The question was at which biaxial strain in its plane the minimum direct gap of WMoSe2S2 (single layer) reached 1.54 eV, within 0.02 eV. It was answered with PBE calculations in the unnamed plane-wave code. Runs were available for 0, +0.8, +1.6 and +3.2 %, and only for these.

At +3.2 %, the starting point, the result was 1.29 eV. The value from the first run was too low. That run had used an extreme setting, so all remaining settings lay on one side of it, and +0.8 % came next, giving 1.53 eV. Since this met the target within the tolerance, the search was complete after two runs.